## WO3 (ReO3 type): adjusting share of W replaced by Mo to reach a chosen density

At which share of W replaced by Mo does WO3 (ReO3 type) have a density of 4.4 g/cm³, within 0.1 g/cm³? We answer this question with PBEsol calculations in the unnamed code. The calculations are possible at 0, 33.3, 66.7 and 100 % and at no other setting.

The first run, at 0 %, gives 7.0 g/cm³. I start at one end of the range, and the result is too high. This leaves settings on one side only. With 33.3 %, the value becomes 6.2 g/cm³. We keep the direction of the last step and go further, to 100 %, where we get 4.4 g/cm³. Since the value is within the tolerance, the search ends.

To keep track of the steps, the table below sets out every run in the order in which it happens.

<table>
<tr><th>share replaced (%)</th><th>density (g/cm³)</th></tr>
<tr><td>0</td><td>7.0</td></tr>
<tr><td>33.3</td><td>6.2</td></tr>
<tr><td>100</td><td>4.4</td></tr>
</table>